Finding the biaxial strain in the (100) plane that gives Sr2ZnN2 (I4/mmm) the wanted maximum zone-centre phonon frequency without LO shift

The question here is what biaxial strain in the (100) plane brings the maximum zone-centre phonon frequency without LO shift of Sr2ZnN2 (I4/mmm) to 646.4 cm⁻¹, to within 3.0 cm⁻¹. Calculations with PBEsol in VASP 6.6.1 answer it. The settings we could run are -2, -1, 0, +1 and +2 %. Nothing in between was computed.

The first calculation, at 0 %, gives 661.2 cm⁻¹. That's too high, and one run doesn't show which way to go, so the next is at +2 %. It gives 630.9 cm⁻¹. Drawing a straight line through the last two results puts the target near +1.0 %. I ran the nearest setting, +1 %, and got 645.9 cm⁻¹. This one is inside the tolerance, and the search ends with three runs.